# Target mean nearest-neighbour distance for ZnAg6Si (Pmm2) and the biaxial strain in the (001) plane that gets there

Runs with WC in SIESTA are used to pin down the biaxial strain in the (001) plane at which the mean nearest-neighbour distance of ZnAg6Si (Pmm2) equals 2.752 Å, to within 0.001 Å. We can run at 0, +0.75, +1.5 and +2.25 % and at no other settings.

A first calculation at +1.5 % comes out at 2.760 Å. Because stretching a crystal usually moves its atoms apart, and the current value is too high, +0.75 % is the setting to try next. It gives 2.752 Å. That is near enough to 2.752 Å. Search finished after two runs.